I wanted to find the biaxial strain in the (001) plane at which AlIn2Sb2As (F222) has a strain normal to the plane of 1.103 %, give or take 0.200 %, and used PET-OMat-S in UPET 0.3.1 to get there. The only settings I can do runs at are -3, -1.5, +1.5 and +3 %.

I started at +3 % and got -2.241 %. So far the value is too low. We know that a crystal that is stretched in a plane usually gets thinner across it, so the next setting I tried was -1.5 %. It gave 1.033 %. That meets the target within the tolerance, after two runs.